## Search over biaxial strain in the (11-20) plane for a target density in Si4GeSn5 (R3m)

This section determines the biaxial strain in the (11-20) plane required for Si4GeSn5 (R3m) to reach a density of 4.83 g/cm³ within 0.01 g/cm³. All runs were performed in the unnamed plane-wave code at the PBEsol level. Only the settings -2, -1, 0, +1 and +2 % can be used for the runs.

The first setting tested was 0 %, giving 4.77 g/cm³. Because stretching a crystal usually lowers its density, a result that is too low indicates on which side the next setting lies. -1 % was therefore run, giving 4.83 g/cm³. With this result inside the tolerance, the search was concluded after two runs.